To identify a crystal with an effective electron mass of 0.304 mₑ (tolerance 0.010 mₑ) among 15 crystals of space group Imm2, LDA calculations were run in CP2K for one candidate at a time. The geometries used here were taken from earlier relaxations with PBEsol.

Values of the band gap from earlier calculations are given for all candidates in the table that follows.

| candidate | band gap (eV) |
|---|---|
| Mg2Zn2SiGeO8 | 2.39 |
| Sc3AlInN5 | 0.72 |
| AlGaInAs3 | 0.32 |
| Si2GeSn3N8 | 1.02 |
| Zn3CdHgSe5 | 0.31 |
| Zn5TeSeS3 | 1.00 |
| Mg2Hg3Te5 | 0.32 |
| Al3Sb2P | 0.83 |
| MgZnHgTe3 | 0.68 |
| Zn6CdO7 | 0.33 |
| Si4GeSn | 0.32 |
| AlGa2In2N5 | 0.93 |
| YAlInN3 | 1.36 |
| AlInCu2O4 | 0.92 |
| ZnCd3SeS3 | 0.80 |

The choice was guided by earlier results for crystals of space group Imm2, in which a larger band gap mostly went with a larger effective electron mass. The first candidate was AlGa2In2N5, for which the effective electron mass came out as 0.125 mₑ. The value was below the target. A crystal with a larger band gap, YAlInN3 at 1.36 eV, was calculated next and yielded 0.172 mₑ. The next candidate, Mg2Zn2SiGeO8, was chosen for its larger band gap of 2.39 eV, because the previous value was too low. It gave 0.302 mₑ. At 0.302 mₑ, the value for Mg2Zn2SiGeO8 satisfied the target.